Which biaxial strain in the (0001) plane gives ReSnSe2S2 (P3m1) a mean nearest-neighbour distance of 2.540 Å? The tolerance is 0.001 Å. Runs with r2SCAN+D3(BJ) in VASP 6.6.1 settle this. Runs are available only at the following settings: -3, -2, -1 and 0 %.

The first run, at 0 %, gives 2.549 Å. It is known that stretching a crystal usually moves its atoms apart. The value reached so far is too high. The next run therefore uses -2 %. Its result is 2.531 Å. A straight line through the last two runs reaches the target at about -1.0 %. The nearest available setting is -1 %. It gives 2.540 Å. This value counts as a match for the target of 2.540 Å. The search ends here.